We want the thickness of a film with (100) faces at which TiPt (Pmma) has a density of states near the Fermi level of 1.248 states/eV per atom, to within 0.002 states/eV per atom, and we find it with PBE calculations in GPAW. The possible settings are 4.6, 6.9, 9.3 and 11.6 Å. Runs at other values are not an option.

The first run, at 4.6 Å, gives 1.559 states/eV per atom.

The opening run sat at one end of the range of settings, and its value was too high. With only one direction left to explore, we move to 9.3 Å, which produces 1.249 states/eV per atom. With this result inside the tolerance, the search is complete after two runs.